Control of the mean nearest-neighbour distance of GaAlN2 (P3m1) by biaxial strain in the (0001) plane

This search seeks the biaxial strain in the (0001) plane at which the mean nearest-neighbour distance of GaAlN2 (P3m1) equals 1.9320 Å within 0.0006 Å, computed with BLYP in VASP. Calculations are available only at -0.5, 0, +0.5 and +1 %.

A first calculation at 0 % yields 1.9361 Å.
The current value is too high, and stretching a crystal usually moves its atoms apart. The search therefore moves to -0.5 %, with 1.9322 Å.
This meets the target of 1.9320 Å within tolerance, ending the search after two runs.